Here is how I searched 12 crystals of space group P6_3mc for a Young's modulus of 181.1 GPa, within 8.0 GPa. The runs used SevenNet-l3i5 in SevenNet, one candidate at a time. Earlier calculations give the mean nearest-neighbour distance for each candidate:

<table>
<tr><th>candidate</th><th>mean nearest-neighbour distance (Å)</th></tr>
<tr><td>LaAuPb</td><td>3.015</td></tr>
<tr><td>ZrHfVRe3</td><td>2.732</td></tr>
<tr><td>Zn3Te2Se</td><td>2.584</td></tr>
<tr><td>Hg2SeS</td><td>2.630</td></tr>
<tr><td>B4P3N</td><td>1.757</td></tr>
<tr><td>Ga2InN3</td><td>1.993</td></tr>
<tr><td>CuO</td><td>1.956</td></tr>
<tr><td>TiSiC2</td><td>1.922</td></tr>
<tr><td>ZnO</td><td>2.004</td></tr>
<tr><td>SiSnC2</td><td>1.970</td></tr>
<tr><td>MoSiC2</td><td>1.917</td></tr>
<tr><td>TiSiO4</td><td>1.663</td></tr>
</table>

I chose by mean nearest-neighbour distance. In earlier results for crystals of space group P6_3mc, crystals with a larger mean nearest-neighbour distance mostly have a lower Young's modulus.

I started with Hg2SeS, which gave 34.9 GPa.

Too low. Next was MoSiC2, with a smaller mean nearest-neighbour distance of 1.917 Å. The result was 178.1 GPa.

That matches 181.1 GPa within the tolerance. This is the one. It took two runs.